Using VASP at the PBE level, we search for the pressure that brings the mean nearest-neighbour distance of W2Si3Ge (Imma) to 2.5975 Å within 0.0010 Å. Runs are available at 0, 1.5, 3 and 6 GPa and at no intermediate values.

We start at 0 GPa and obtain 2.6164 Å. The value so far is too high. Since pressure usually brings the atoms closer together, the next run uses 1.5 GPa and gives 2.6113 Å. The linear estimate from the last two runs is about 5.6 GPa. At 6 GPa, nearest to it, the result is 2.5968 Å. The result agrees with the target of 2.5975 Å within the tolerance, and the search is complete.